The question is which thickness of a film with (10-10) faces brings the mean nearest-neighbour distance of WMo2 (CdI2 type) to 2.57 Å, within 0.01 Å. It is answered with PET-MAD-S 1.6 in UPET. Values are available at 3.8, 7.7, 11.5 and 15.4 Å. Other settings have no entries.

We start at 11.5 Å. This gives 2.61 Å. This is above the target, and the direction is not yet known. The next run is at 15.4 Å and gives 2.64 Å.

The result got worse, so the direction was wrong. We try 7.7 Å instead and get 2.57 Å. The target is met within the tolerance. The search ends after three runs.

All runs from this search are listed below in the order they were made.

| thickness (Å) | mean nearest-neighbour distance (Å) |
|---|---|
| 11.5 | 2.61 |
| 15.4 | 2.64 |
| 7.7 | 2.57 |